Selecting one of the crystals that contain iron by its density

In this exercise, the density of 9 crystals that contain iron is calculated candidate by candidate with PBE in SIESTA, until one is found at 11.433 g/cm³ within 0.300 g/cm³. We have at our disposal the mean atomic mass of each candidate, listed in the table below.

```
candidate           mean atomic mass (u)
TaFePb2O6 (P4/mmm)                 74.72
Fe4Co3Ni (P4/mmm)                  57.36
Fe2Ni3Pt3 (Pmm2)                  109.13
RbFeNiAs2 (I-4m2)                  69.97
FeCoNi (Pmm2)                      57.82
MnFe3Co2 (P-3m1)                   56.72
CaFeSO (Cmcm)                      36.00
BaSrFeH6 (F-43m)                   31.87
Fe3PdPt (P4mm)                     93.81
```

Since earlier results for crystals that contain iron show that a higher mean atomic mass mostly accompanies a higher density, we let the mean atomic mass guide the choice.

The search starts at RbFeNiAs2, whose calculated density is 5.529 g/cm³. Since the value is too low, the next candidate should have a higher mean atomic mass. We choose Fe2Ni3Pt3 (109.13 u), which gives 13.738 g/cm³. A straight line through the last two results puts the target at a mean atomic mass of about 98.13 u. Of the remaining candidates, Fe3PdPt comes nearest (93.81 u), and it gives 11.458 g/cm³. The result matches the target of 11.433 g/cm³ within the tolerance, so this is the crystal we were looking for.